Locating the wanted work function among films with (100) faces that contain palladium

Which of 12 films with (100) faces that contain palladium has a work function of 4.029 eV, within 0.040 eV? Candidates are calculated one at a time with PBEsol in the unnamed code. Each candidate's mean nearest-neighbour distance, as obtained in earlier calculations, is given here.

| candidate | crystal structure | film | mean nearest-neighbour distance (Å) |
|---|---|---|---|
| Ta5Nb3Pd(100) | – | 10 Å, Nb at the surface | 2.709 |
| PdSe2(100) | Pa-3 | 9.5 Å | 2.450 |
| MgPd2Pt5(100) | I4/mmm | 9.7 Å | 2.703 |
| PdSi(100) | Pnma | 11.1 Å | 2.406 |
| ZrPd7As2(100) | I4/mmm | 6.1 Å | 2.530 |
| Ga2Pd4PbSb(100) | – | 7 Å, Pb at the surface | 2.533 |
| Th5Fe4Pd6Si10(100) | – | 10 Å, Fe at the surface | 2.442 |
| Th5Ni4Pd6Si10(100) | – | 10 Å, Ni at the surface | 2.475 |
| ScZnPd(100) | Cmcm | 6.4 Å | 2.635 |
| Ti3Ta5Pd(100) | – | 10 Å, Ti at the surface | 2.741 |
| GaPd2Sb(100) | Pmn2_1 | 5.6 Å | 2.525 |
| Ta8Pd(100) | – | 10 Å, Ta at the surface | 2.752 |

Earlier results for films with (100) faces that contain palladium indicate that those with a larger mean nearest-neighbour distance mostly have a smaller work function, and the search uses this.

Starting with Ga2Pd4PbSb(100), the result is 4.266 eV.

Too high. A candidate with a larger mean nearest-neighbour distance is next, ScZnPd(100) (2.635 Å), which gives 4.002 eV.

With this crystal the target 4.029 eV is met, and the search ends after two runs.